For SrClF (P4/nmm), the thickness of a film with (100) faces is varied until the electron affinity reaches 1.362 eV within 0.040 eV, with each run calculated by vdW-DF2 in SIESTA. All structures used here had first been relaxed with PBE. The choice is limited to 4.2, 6.2, 8.3 and 10.4 Å, because runs were possible only at these settings.

Starting at 6.2 Å gives a value of 1.869 eV. Too high so far, and with only one run the direction is not known. A second run at 4.2 Å gives 2.098 eV. The direction was wrong. A run on the other side, at 10.4 Å, gives 1.267 eV. Between 6.2 Å and 10.4 Å the result passes the target, and a run at 8.3 Å within this range gives 1.363 eV. This meets the target within the tolerance, which ended the search.